This entry searches 10 crystals of space group P4mm that contain oxygen for one whose density is 4.7 g/cm³ to within 0.1 g/cm³. Candidates are calculated one after another with PBEsol, using VASP. For each candidate, the table gives the mean atomic mass, which is known in advance.

```
candidate	mean atomic mass (u)
EuZrCl2O2	57.68
CaHfO3	53.31
ScCoO3	30.38
Ta3NbO10	56.84
YbZrWO6	60.46
YbHfWO6	70.15
CaSn2PbO6	58.07
YbWSnO6	63.51
BaYCrCuO5	46.86
YbTiWO6	55.64
```

For crystals of space group P4mm that contain oxygen, earlier calculations indicate that where the mean atomic mass is higher, the density is mostly higher as well. This trend steers the search.

The search opens with YbHfWO6, for which the result is 8.7 g/cm³. That is too high, so a crystal with a lower mean atomic mass is chosen next: ScCoO3, whose mean atomic mass is 30.38 u. It gives 4.7 g/cm³. The search ends with ScCoO3, whose result of 4.7 g/cm³ is within the tolerance. It took two runs.